### Selecting a crystal from crystals of space group R3m by its maximum zone-centre phonon frequency without LO shift

The aim is to find which of 15 crystals of space group R3m has a maximum zone-centre phonon frequency without LO shift of 447.6 cm⁻¹, within 20.0 cm⁻¹. The maximum zone-centre phonon frequency without LO shift is calculated for one candidate at a time, with r2SCAN in the unnamed plane-wave code.

Earlier calculations give the volume per atom of every candidate. These values are collected in the table below.

<table>
<tr><th>candidate</th><th>volume per atom (Å³)</th></tr>
<tr><td>ZnInAsSe</td><td>25.832</td></tr>
<tr><td>Cd5TeSeS3</td><td>27.866</td></tr>
<tr><td>Al7Sb2As2P3</td><td>23.578</td></tr>
<tr><td>Hg5TeSeS3</td><td>28.513</td></tr>
<tr><td>ZnO</td><td>11.806</td></tr>
<tr><td>InAlSb2</td><td>32.214</td></tr>
<tr><td>In5AsP3N</td><td>24.145</td></tr>
<tr><td>ZnCdTeSe</td><td>28.735</td></tr>
<tr><td>InBSbAs</td><td>21.845</td></tr>
<tr><td>Si7C</td><td>17.685</td></tr>
<tr><td>Al5Sb4As</td><td>28.115</td></tr>
<tr><td>CuGeAsTe</td><td>24.547</td></tr>
<tr><td>AlGa4As5</td><td>22.778</td></tr>
<tr><td>AlGa3As2P2</td><td>21.527</td></tr>
<tr><td>Zn5TeSeS3</td><td>21.904</td></tr>
</table>

For crystals of space group R3m, earlier results link volume per atom and maximum zone-centre phonon frequency without LO shift. Those with a larger volume per atom mostly have a lower maximum zone-centre phonon frequency without LO shift. This relation guides the choice.

The first candidate, Si7C, gives 737.5 cm⁻¹. The result is above the target. The next candidate, ZnInAsSe, has a larger volume per atom of 25.832 Å³ and gives 233.6 cm⁻¹. Line through the last two results: volume per atom ≈ 22.372 Å³. Nearest candidate left is AlGa4As5 at 22.778 Å³. It gives 376.3 cm⁻¹. A straight line through the last two points indicates a volume per atom of about 21.252 Å³, and AlGa3As2P2, whose volume per atom of 21.527 Å³ is the nearest among the rest, returns 440.9 cm⁻¹. This value is within the tolerance. The search thus ends after four runs with this crystal.